Here the aim is to adjust the biaxial strain in the (001) plane until the density of CdCu2SiSe4 (I-4) comes within 0.006 g/cm³ of 5.524 g/cm³. Each run is a calculation with PBEsol in GPAW 26.7.0. It should be kept in mind that runs are possible at -1.2, 0, +1.2 and +2.4 % and at no other settings.

To begin with, we try 0 %, and the result is 5.479 g/cm³.

The value so far is too low. We know that stretching a crystal usually lowers its density, so the next setting to try is -1.2 %. It gives 5.526 g/cm³.

The result meets the target of 5.524 g/cm³ within the tolerance, and no further runs are needed.

Interpolating between the calculated points, we expect exactly 5.524 g/cm³ at about -1.15 %.